Among 11 crystals that contain arsenic, which one reaches a Young's modulus of 72.1 GPa, to within 2.0 GPa? Candidates are calculated one by one with LDA in VASP.

Earlier calculations provide the volume per atom for all candidates, listed here.

```
candidate,volume per atom (Å³)
Al3As2P (I-4m2),21.7
AlAs (zinc blende),22.5
Al4GaAs5 (Imm2),22.4
Al3AsP2 (I-4m2),20.9
Al3As2P (P3m1),21.7
Ga3AsP2 (I-4m2),20.4
Sn3As4 (P-43m),26.4
AlGaIn2As4 (Pmm2),24.8
Al2InAs3 (P3m1),24.1
Al3In3As5P (P3m1),24.5
PtAs2 (C2/c),19.2
```

For crystals that contain arsenic, earlier results suggest that a larger volume per atom mostly goes with a lower Young's modulus, and the choice of candidates follows this.

Starting with Al3As2P (I-4m2), the Young's modulus is 109.0 GPa. Above target. The next choice is Sn3As4, with a larger volume per atom of 26.4 Å³, giving 62.2 GPa. A straight line through the last two results puts the target at a volume per atom of about 25.4 Å³. Of those left, AlGaIn2As4 comes nearest (24.8 Å³). It gives 88.0 GPa. Summary after three runs: the search found no crystal. With 72.1 GPa as the target, the search rule and the results in hand place the wanted volume per atom between 24.8 Å³ and 26.4 Å³, and no remaining candidate has a value there. The closest result was 62.2 GPa, for Sn3As4.